I search for the pressure at which the exciton binding energy of Li2HfF6 (P-31m) comes to 3.18 eV, accepting a deviation of 0.01 eV. Each run is a G0W0+BSE calculation in VASP. The geometries come from a prior relaxation with r2SCAN. Runs are only possible at 0, 3, 6 and 9 GPa.

Starting at 0 GPa, I get 3.28 eV.

Starting from the extreme setting gave a value that is too high, so I move inward to 6 GPa. The result is 3.10 eV.

From the last two points, a straight line gives roughly 3.3 GPa. The closest setting I can use is 3 GPa, and it gives 3.19 eV.

This is within the tolerance, so the search ends here after three runs.